We ask which of 10 crystals of space group I4/mmm that contain silicon has a volume per atom of 16.03 Å³, within 0.10 Å³. The volume per atom is calculated with LDA in VASP, one candidate at a time.

For every candidate, the mean atomic mass is known in advance and is given in the following table.

```json
[
  {"candidate": "VSi3", "mean atomic mass (u)": 34},
  {"candidate": "YIr2Si2", "mean atomic mass (u)": 106},
  {"candidate": "TiCo2Si2", "mean atomic mass (u)": 44},
  {"candidate": "Ir3Ru2Si10", "mean atomic mass (u)": 71},
  {"candidate": "VSi2", "mean atomic mass (u)": 36},
  {"candidate": "Ir2Si2Ge", "mean atomic mass (u)": 103},
  {"candidate": "W2Si3", "mean atomic mass (u)": 90},
  {"candidate": "VCo2Si2", "mean atomic mass (u)": 45},
  {"candidate": "NbSi2", "mean atomic mass (u)": 50},
  {"candidate": "SrAg2Si2", "mean atomic mass (u)": 72}
]
```

The choice of candidates is guided by earlier results for crystals of space group I4/mmm that contain silicon, in which a higher mean atomic mass usually came with a larger volume per atom.

A first calculation on NbSi2 yields 14.32 Å³. That falls short of the target, which points to a higher mean atomic mass. The next candidate is Ir3Ru2Si10 (71 u), and it yields 14.97 Å³. A straight line through the last two results puts the target at a mean atomic mass of about 105 u. Among the remaining candidates, YIr2Si2 comes nearest, at 106 u, and it gives 15.97 Å³. Since this result falls within the tolerance, this is the crystal that was sought, found after three runs.